The task is to find the biaxial strain in the (0001) plane giving Mg2Cd3Te5 (R3m) a density of 4.818 g/cm³, to within 0.007 g/cm³. Runs are done with r2SCAN in VASP. Calculations can be run at 0, +0.8, +1.6 and +2.4 % and at no other settings.

Run 1 at +2.4 % gives 4.771 g/cm³. It is known that stretching a crystal usually lowers its density. With the value too low, the next setting is +1.6 %, and it gives 4.816 g/cm³. That lies within tolerance of the target of 4.818 g/cm³. The search ends after two runs.